The search covers 11 crystals of three elements and seeks a mean nearest-neighbour distance of 3.131 Å, within 0.030 Å. The mean nearest-neighbour distance of each candidate is calculated separately with r2SCAN in VASP. For all candidates, the mean atomic mass is already available, as listed below.

| candidate | mean atomic mass (u) |
|---|---|
| WMoC (Pnc2) | 97.3 |
| CaCd2P2 (P-3m1) | 65.4 |
| LaScO3 (cubic perovskite) | 46.4 |
| Nb3Al3C5 (P6_3/mmc) | 38.2 |
| Y4Sb2S3 (P-43m) | 77.3 |
| NaCu2Br3 (Cmcm) | 65.0 |
| FeNi6Pd (P4/mmm) | 64.3 |
| Zn3TeSe2 (P-3m1) | 80.3 |
| LaInAg2 (Heusler) | 117.4 |
| ZrBeB (P-6m2) | 37.0 |
| Sc2SnSe4 (I-4m2) | 74.9 |

Among crystals of three elements, a higher mean atomic mass mostly goes with a larger mean nearest-neighbour distance, according to earlier results. The search makes use of this. Starting with ZrBeB, the mean nearest-neighbour distance is found to be 2.192 Å. This result is too low, so the next candidate has a higher mean atomic mass: LaInAg2, with 117.4 u. It gives 3.117 Å. LaInAg2 meets the target with 3.117 Å, after two runs.